### Minimum direct gap among crystals of space group P3m1 that contain sulfur

Here the candidates are 9 crystals of space group P3m1 that contain sulfur, and the target is a minimum direct gap of 0.962 eV within 0.070 eV. We compute it with r2SCAN in GPAW 26.7.0 for one crystal at a time. Previous calculations have already given the mean nearest-neighbour distance of all candidates, summarised below.

```
candidate   mean nearest-neighbour distance (Å)
Mg4Se3S                                   2.524
Zn3Cd3Te5S                                2.638
BePb2SeS2                                 2.488
Zn4SeS3                                   2.342
ZnCd3Se2S2                                2.513
Mg3ZnSe2S2                                2.458
ZnCd2HgS4                                 2.466
MgSnPbS3                                  2.793
ZnS                                       2.327
```

Earlier results for crystals of space group P3m1 that contain sulfur show that those with a larger mean nearest-neighbour distance mostly have a smaller minimum direct gap. We use this to decide which candidate to try next.

Our first candidate, Mg3ZnSe2S2, gives 2.658 eV. The value exceeds the target. Next is Zn3Cd3Te5S, with a larger mean nearest-neighbour distance, namely 2.638 Å. The calculation gives 0.918 eV. We have found the crystal we were looking for, after two runs.